The volume per atom of Ca2LiRuO6 (I4/m) is to be brought to 11.386 Å³, within 0.006 Å³. The required strain along [110] under uniaxial stress is found by runs with PET-OMat-S, done in UPET. No settings other than -0.8, 0, +0.8 and +1.6 % can be used for the runs.

First, +1.6 % is tried. It gives 11.426 Å³.

The present value is too high. The side to search is set by a known relation: stretching a crystal usually gives it more volume. Accordingly +0.8 % is used. It yields 11.386 Å³.

The target of 11.386 Å³ is therefore reached within the tolerance. The search stops here.